Among 10 crystals that contain magnesium, we looked for a crystal with a formation energy of -0.7009 eV/atom, within 0.0600 eV/atom. Each candidate was calculated separately with r2SCAN in the unnamed plane-wave code. The table below gives the mean nearest-neighbour distance for each candidate, taken from calculations made earlier.

```
candidate             mean nearest-neighbour distance (Å)
Mg2BrCl3 (P-6m2)                                    2.452
MgGePN (P3m1)                                       2.016
Mg2GeSnAs2P2 (C2)                                   2.443
Mg2VO3 (C2/m)                                       2.087
SrMg2InSn (I4mm)                                    3.023
MgPd2Pt5 (I4/mmm)                                   2.758
Mg2GeSnSe6 (R3)                                     2.605
Mg2Si (antifluorite)                                2.744
MgCo2O4 (Pmmn)                                      1.909
Mg2GeSnAsP3 (P1)                                    2.423
```

Previous results for crystals that contain magnesium pointed to a higher formation energy in those with a larger mean nearest-neighbour distance, and this served as the guide for the search.

The first candidate was MgPd2Pt5, whose formation energy came out at -0.3517 eV/atom.

The result was above the target, and we moved to a smaller mean nearest-neighbour distance with Mg2GeSnSe6 (2.605 Å), which gave -0.6763 eV/atom.

This was the crystal we had been looking for, and the search ended there.